Matching a desired maximum atomic spin moment within crystals that contain chromium

Calculations with PBE in GPAW 26.7.0 were performed for one candidate at a time, in order to identify among 15 crystals that contain chromium one whose maximum atomic spin moment is 1.7 μB, within 0.1 μB. The crystal structures had previously been relaxed with PBEsol.

Values of the density of states near the Fermi level, obtained in earlier calculations, are available for all candidates and are listed below.

```
candidate          DOS within 0.2 eV of the Fermi level (states/eV per atom)
TiCrN2 (P4/mmm)                                                          0.3
TiCrCN (R3m)                                                             0.7
CrAlCo2 (Heusler)                                                        0.9
MnCrTeS (P3m1)                                                           0.5
ZnCrSi (C2)                                                              0.8
HfCrN2 (P3m1)                                                            0.5
HfCrCN (P4/mmm)                                                          0.4
CrCuTeSe (P3m1)                                                          0.2
Nb2Cr2C3 (I4/mmm)                                                        0.9
ZrCrCN (P4/mmm)                                                          0.4
CrCdTeS (P3m1)                                                           0.6
TiCrCN (P4/mmm)                                                          0.7
Cr3PtTe3Se (P3m1)                                                        0.6
TaCrS4 (Cmmm)                                                            0.4
NbCrSiC (R3m)                                                            0.9
```

Among crystals that contain chromium, a higher density of states near the Fermi level has been found in earlier results to go mostly with a smaller maximum atomic spin moment, and the choice of candidates was guided accordingly.

For ZrCrCN, the first candidate, the calculation gave 2.2 μB. Too high a result led to the choice of a crystal with a higher density of states near the Fermi level, namely MnCrTeS (0.5 states/eV per atom), which yielded 3.4 μB. For MnCrTeS, the value departed from the target, showing that the density of states near the Fermi level is not all that matters. The search went on. A crystal with a higher density of states near the Fermi level was needed after this high value, and CrAlCo2, at 0.9 states/eV per atom, was calculated, giving 1.4 μB. The two most recent results, joined by a straight line, point to a density of states near the Fermi level of roughly 0.8 states/eV per atom. ZnCrSi, with 0.8 states/eV per atom, is the nearest remaining candidate, and its calculation gave 1.0 μB. Contrary to expectation, the result for ZnCrSi lies further from the target, so the density of states near the Fermi level alone is not decisive. Further candidates were then calculated. As the value fell short of the target, Cr3PtTe3Se, whose density of states near the Fermi level is lower at 0.6 states/eV per atom, was calculated next and gave 3.1 μB. A crystal with a higher density of states near the Fermi level was needed after this high value, and TiCrCN (R3m), at 0.7 states/eV per atom, was calculated, giving 1.7 μB. This crystal is thus the one that was looked for, and no further candidates were calculated.